**Solving for biaxial strain in the (0001) plane: the density of Sb (R-3m)**

We look for the biaxial strain in the (0001) plane that brings the density of Sb (R-3m) to 6.34 g/cm³ within 0.01 g/cm³, using PBE in CP2K. Only -1, 0, +1 and +2 % are available as settings for the runs.

The search begins at 0 %, which gives 6.30 g/cm³. We know that stretching a crystal usually lowers its density. With the current value too low, this points to -1 %, which yields 6.34 g/cm³. That is close enough to the target 6.34 g/cm³, and the search ends. It takes two runs in total.